Problem: 16 crystals that contain caesium are candidates for a volume per atom of 16.9 Å³, within 1.0 Å³. We calculate them one by one with PBEsol in the unnamed code. Each candidate's mean atomic mass is available from the start:

| candidate | structure | mean atomic mass (u) |
|---|---|---|
| CsPbI3 | cubic perovskite | 144.2 |
| Cs2AlTlH6 | Fm-3m | 50.3 |
| CsBr | rock salt | 106.4 |
| CsC2O2 | I4/mmm | 37.8 |
| Cs2SnI6 | Fm-3m | 127.3 |
| Cs2NaBiF6 | Fm-3m | 61.2 |
| CsPbBr3 | R-3m | 116.0 |
| Cs2IBr | R-3m | 118.2 |
| CsCl | CsCl type | 84.2 |
| CsSnBr3 | cubic perovskite | 98.3 |
| Cs2MnCl6 | Fm-3m | 59.3 |
| CsCaBr3 | cubic perovskite | 82.5 |
| Cs2BrCl6F | Fm-3m | 57.7 |
| CsBr | CsCl type | 106.4 |
| Cs2NaInH6 | Fm-3m | 41.0 |
| CsBi2 | cubic Laves | 183.6 |

Guide: in earlier results for crystals that contain caesium, the volume per atom is mostly larger where the mean atomic mass is higher.

We start with CsCaBr3: 35.9 Å³. This is too high, so a crystal with a lower mean atomic mass comes next: CsC2O2, with a mean atomic mass of 37.8 u. It gives 13.6 Å³. By a straight line through the last two points, the target needs a mean atomic mass near 44.4 u. Cs2NaInH6, with 41.0 u, is closest among the rest and yields 16.6 Å³. This is the crystal sought, found after three runs.